## Finding a crystal with the wanted effective hole mass among crystals that contain tellurium

Among 10 crystals that contain tellurium, we look for an effective hole mass of 0.576 mₑ, within 0.020 mₑ. One candidate at a time, LDA calculations in GPAW 26.7.0 with local orbitals give the effective hole mass. We take the structures from an earlier relaxation with r2SCAN+D3(BJ).

We start from the minimum direct gap of each candidate, which earlier calculations provide. These values appear in the table below.

| candidate | minimum direct gap (eV) |
|---|---|
| Sc3SbTe4Se2 (Pm) | 0.55 |
| Ga4TeSe3 (P3m1) | 0.41 |
| TeCl2 (rutile) | 0.60 |
| Ga3SbTe4Se2 (Pm) | 0.58 |
| Sc6Te7Se2 (C2/m) | 1.13 |
| Bi2As4Te8Se (Cm) | 0.35 |
| TeI2 (rutile) | 0.59 |
| Bi6Te7Se2 (C2/m) | 0.42 |
| Ga2TeSe (P6_3mc) | 0.39 |
| TeBr2 (rutile) | 0.54 |

Among crystals that contain tellurium, a larger minimum direct gap mostly goes with a larger effective hole mass, according to earlier results. This guides which candidate we try. For Ga2TeSe, the first candidate, we get 0.234 mₑ. This is too low, so we move to a crystal with a larger minimum direct gap: TeI2, with 0.59 eV. It gives 0.582 mₑ. This is the crystal we look for, and no further candidates are needed.